This search asks which pressure gives In2SbAs (P3m1) a minimum optical phonon frequency of 25 cm⁻¹, with a tolerance of 1 cm⁻¹. The answer comes from a series of calculations with PBEsol in GPAW 26.7.0. Only 0, 1.5, 3 and 4.5 GPa are available as settings for the runs, and any answer must be chosen from among them.

We begin with a first run at 0 GPa, which gives 32 cm⁻¹.

Since the first run sat at the edge of the available settings and its value was too high, all remaining candidates lie on one side. Of these, 3 GPa comes next, and it gives 25 cm⁻¹. This is close enough to 25 cm⁻¹ to count as a match, so no further runs are needed. In total we made two runs.